The strain along [100] under uniaxial stress needed for a target volume per atom in Tl6BiSb5 (P-4m2)

We want the strain along [100] under uniaxial stress at which Tl6BiSb5 (P-4m2) has a volume per atom of 39.504 Å³, to within 0.010 Å³. To find it we run SevenNet-0 in SevenNet 0.13.0 at several settings. Only -3, -2, -1 and 0 % are available as settings for a run.

The first run, at 0 %, gives 39.679 Å³. The current result is too high. It helps to recall that stretching a crystal usually gives it more volume. Following that, we moved to -1 %, with a result of 39.593 Å³. A linear estimate from the last two runs points to about -2.0 %. We run at the closest available setting, -2 %, and get 39.502 Å³. That is within the tolerance, so the search ends here.